There are 10 crystals of three elements to choose from. The target is a band gap of 6.021 eV, with a tolerance of 0.200 eV. The candidates are calculated one after another with GLLB-SC in GPAW 26.7.0. These calculations start from structures that had already been relaxed with PBEsol. The mean atomic mass is already known for every candidate. It is listed in the table below.

| candidate | mean atomic mass (u) |
|---|---|
| GeSnF4 (C222_1) | 45 |
| AlGa3P4 (Amm2) | 45 |
| Si2SnO6 (C2/c) | 30 |
| MgPbSe2 (P3m1) | 97 |
| Y2Hf2O7 (Fd-3m) | 59 |
| Mg2TiO4 (spinel) | 23 |
| CsCu2Cl3 (Cmcm) | 61 |
| CaZn2P2 (P-3m1) | 47 |
| Al3InAs4 (Pm) | 62 |
| MgSiAs2 (Pna2_1) | 51 |

We use a trend to guide the search. For crystals of three elements, earlier results link a higher mean atomic mass to a smaller band gap in most cases.

For the first run, I chose MgPbSe2. Its calculated band gap is 2.138 eV.

This is too low. The next choice is CsCu2Cl3, which has a lower mean atomic mass of 61 u. Its result is 4.717 eV.

Since the value is too low, the search moves to a lower mean atomic mass. The next candidate is CaZn2P2, with 47 u. It gives 1.591 eV.

The rule of thumb did not work for CaZn2P2. Its result moved away from the target. Clearly, the mean atomic mass is not the only factor. The search goes on. Since the value is too low, the search moves to a lower mean atomic mass. The next candidate is Mg2TiO4, with 23 u. It gives 7.123 eV.

Following a linear estimate, the target should lie at a mean atomic mass of about 28 u. No remaining crystal is closer to this than Si2SnO6, at 30 u. Its result is 6.097 eV.

This crystal meets the target. No further candidates need to be checked.